Question: at which biaxial strain in the (001) plane does the density of Ti2NbVN4 (C2/m) reach 6.523 g/cm³, within 0.020 g/cm³? Calculations with PBEsol in Quantum ESPRESSO 7.5 answer it. Runs are available only at 0, +1.2, +2.4 and +3.6 %.

At +1.2 %, the first run gives 6.409 g/cm³. Current value: too low. It is known that stretching a crystal usually lowers its density. That points to 0 %, which gives 6.514 g/cm³. This meets the target. At 0 % the value is 6.514 g/cm³. The search took two runs.